### Ionisation energy across films that contain lithium: searching for a target value

We have 11 films that contain lithium and want the one whose ionisation energy is 5.968 eV, give or take 0.080 eV. Each candidate is calculated separately with PBEsol in VASP. Before these calculations, the structures had been relaxed with a different method, PBE.

For each candidate, the band gap is known from earlier work. The table lists them.

| candidate | crystal structure | film | band gap (eV) |
|---|---|---|---|
| LiSiNO(100) | Pca2_1 | 10.5 Å | 3.52 |
| Li2PdO2(010) | Immm | 7.6 Å | 0.83 |
| Li5I3Br2(110) | – | 11 Å, Br at the surface | 3.27 |
| Li4SiGeS6(010) | Cm | 11.8 Å | 2.37 |
| LiBeAs(100) | P4/nmm | 9.4 Å | 1.05 |
| Li3As(11-20) | P6/mmm | 9.0 Å | 1.10 |
| LiGaSe2(11-20) | – | 8 Å, Se at the surface | 1.29 |
| LiNbO3(11-20) | R3c | 7.8 Å | 3.02 |
| LiP5(100) | Pna2_1 | 5.3 Å | 0.65 |
| Na2LiGaAs2(110) | Cmce | 13.9 Å | 0.68 |
| Li5H2I3(110) | – | 11 Å, H at the surface | 2.78 |

Among films that contain lithium, a larger band gap has mostly gone together with a higher ionisation energy in earlier results, and we can use that to pick candidates.

I started with Li3As(11-20), which gives 4.073 eV. That is too low, so the next candidate should have a larger band gap: Li5I3Br2(110), with 3.27 eV. It gives 5.308 eV. We are below the target, so I chose LiSiNO(100), which has a larger band gap (3.52 eV). The calculation gives 6.017 eV. So this crystal is the one, found after three runs.